Among 11 crystals that contain aluminium, the one sought has a formation energy of −1.5769 eV/atom, allowing 0.0500 eV/atom. Its formation energy is obtained candidate by candidate with PBEsol in Quantum ESPRESSO. For every candidate the mean atomic mass is already available:

```
candidate          mean atomic mass (u)
AlWN2 (P3m1)                      59.71
AlGaAg2O4 (P-6m2)                 47.06
ScAl2N3 (Cm)                      23.49
AlB5Sb2N4 (Cm)                    31.72
AlGaIn2As3P (Pm)                  72.76
MgAl4GeN6 (Cm)                    24.08
Al2In4As5P (Cm)                   76.57
Al2RhIr (P3m1)                    87.27
AlNiCu (I4mm)                     49.74
Al4Ga3InN8 (Cm)                   34.00
Al2CuPt (P4/mmm)                  78.15
```

The choice is guided by earlier results for crystals that contain aluminium: those with a higher mean atomic mass mostly have a higher formation energy.

Starting with Al4Ga3InN8 gives −0.9437 eV/atom.

Too high a value calls for a lower mean atomic mass. The candidate ScAl2N3, with 23.49 u, is calculated next and gives −1.5424 eV/atom.

This is the crystal the search was looking for, found after two runs.